Selection from crystals that contain copper by minimum optical phonon frequency

This search looked among 9 crystals that contain copper for one with a minimum optical phonon frequency of 201.0 cm⁻¹, within 4.0 cm⁻¹, calculating one candidate after another with r2SCAN in VASP.

For each candidate the volume per atom was known from earlier calculations, as listed in the following table.

```
candidate,volume per atom (Å³)
NiCu (P4/mmm),10.925
CuCSN (P6_3mc),16.936
InCu3 (Cu3Au type),13.863
CeCu2Si2 (I4/mmm),16.119
CdCu2SnS4 (I-42m),21.209
In3CuP2Te2 (P-4m2),27.922
NbAlCu2 (P4/mmm),13.797
LaCuSO (P4/nmm),16.863
ScCuSe2 (I-42d),24.265
```

The candidates were ordered using earlier results for crystals that contain copper: in those, a larger volume per atom mostly meant a lower minimum optical phonon frequency.

1. The search began with In3CuP2Te2, which gave 50.0 cm⁻¹.
2. Too low, so the search moved to a smaller volume per atom, choosing NbAlCu2 at 13.797 Å³. It gave 147.1 cm⁻¹.
3. This was too low, so a crystal with a smaller volume per atom came next: NiCu, whose volume per atom was 10.925 Å³. It gave 200.4 cm⁻¹.

The crystal sought had been found, after three runs.